The question is which biaxial strain in the (10-10) plane gives GaIn3N4 (P3m1) a density of 6.57 g/cm³, to within 0.01 g/cm³, and it is answered by PBEsol calculations in VASP 6.6.1. Calculations are available only at 0, +1.2, +2.4 and +3.6 %, so the answer has to be chosen from among these settings.

The first run, at 0 %, gives 6.75 g/cm³. We know that stretching a crystal usually lowers its density. With the value so far too high, this tells us to continue with +1.2 %, and that run yields 6.66 g/cm³. Taking the last two runs as points on a straight line puts the target at roughly +2.4 %. Running at +2.4 %, as near to that as the settings allow, gives 6.57 g/cm³. This meets the target of 6.57 g/cm³ within the tolerance, which ends the search.